Search among crystals that contain phosphorus for a prescribed band gap

Among 14 crystals that contain phosphorus, one with a band gap of 1.17 eV, within 0.05 eV, is sought. The band gap is calculated for one candidate at a time at the PBEsol level with the unnamed plane-wave code.

The table below lists the previously known mean atomic mass of each candidate.

| candidate | structure | mean atomic mass (u) |
|---|---|---|
| La5As4P | Immm | 102.52 |
| MgSiP2 | I-42d | 28.58 |
| Sr3Si2P4 | C2/c | 49.21 |
| Al6AsP5 | P3m1 | 32.64 |
| Al5AsP4 | Imm2 | 33.37 |
| Ga10SbAs2P7 | Pm | 59.28 |
| CdSnAsP | I2_12_12_1 | 84.25 |
| In2AsP | Pm | 83.88 |
| Ga5As4P | Cm | 67.93 |
| Al2InAsP2 | P3m1 | 50.94 |
| AlInAsP | Pmm2 | 61.92 |
| Si3P4 | P6_3/m | 29.74 |
| GaInSn4P2 | P-6m2 | 90.17 |
| SiSnPb2P4 | I-4 | 85.64 |

Earlier results for crystals that contain phosphorus show that a higher mean atomic mass mostly goes with a smaller band gap, and this trend is used to guide the choice of candidates.

The search begins with La5As4P, for which a band gap of 0.00 eV is calculated. The result lies below the target, and the next candidate is therefore Sr3Si2P4, whose mean atomic mass is lower at 49.21 u. A value of 0.85 eV is obtained. The target is estimated at a mean atomic mass of about 29.14 u by a straight line through the last two points, and MgSiP2, with 28.58 u, is the closest remaining choice. It gives 1.15 eV. With this value, the target of 1.17 eV is reached, and this crystal was taken as the answer after three runs.